## Screening crystals of three elements for a target minimum direct gap

The question is which of 12 crystals of three elements has a minimum direct gap of 1.795 eV, within 0.100 eV. I answer it by calculating the candidates one after another with PBE+D3(BJ) in SIESTA 5.4.2. I did not relax the structures in this step. They come from an earlier relaxation with PBEsol.

The candidates are listed below with their known values of mean atomic mass.

```
candidate             mean atomic mass (u)
Na2PbO2 (P2_12_12_1)                 57.04
Al5As2P3 (Imm2)                      37.77
Al7InN8 (P4/mmm)                     25.98
ZnGa2S4 (I-42m)                      47.58
MgCdSe2 (I-42d)                      73.66
Ga5CuTe8 (P-42m)                    102.35
AlBN2 (R3m)                          16.45
SiGe3O8 (C2/m)                       31.16
Na3AsSe4 (P-42_1c)                   57.47
MgZnO2 (R3m)                         30.42
Na4GeO4 (P-1)                        25.40
Al4Bi2O9 (Pbam)                      44.66
```

I used a trend from earlier results for crystals of three elements. Those with a higher mean atomic mass mostly have a smaller minimum direct gap.

The first candidate is Na4GeO4, with a minimum direct gap of 3.048 eV. Since the result is too high, I moved to Na2PbO2, whose mean atomic mass is higher at 57.04 u. The result is 2.381 eV. The value is above the target. I therefore chose MgCdSe2, with its higher mean atomic mass of 73.66 u, and got 1.763 eV. This crystal meets the target of 1.795 eV, and I stopped the search here.